Tuning the mean nearest-neighbour distance of Ba2ZrTiO6 (P4/mmm) by biaxial strain in the (110) plane

To find the biaxial strain in the (110) plane giving Ba2ZrTiO6 (P4/mmm) a mean nearest-neighbour distance of 2.1624 Å (tolerance 0.0008 Å), a series of rigid-ion Morse calculations was run in LAMMPS. Permitted settings for the runs: -1.5, -1, -0.5 and 0 %.

The search starts at 0 %, with a result of 2.1785 Å. So far the value is too high. It is known that stretching a crystal usually moves its atoms apart. The next setting is therefore -0.5 %, which gives 2.1735 Å. A straight line through the last two points meets the target at about -1.61 %, so the next run is at -1.5 %, the nearest available setting. It gives 2.1625 Å. This meets the target: at -1.5 % the value is 2.1625 Å, after three runs in total.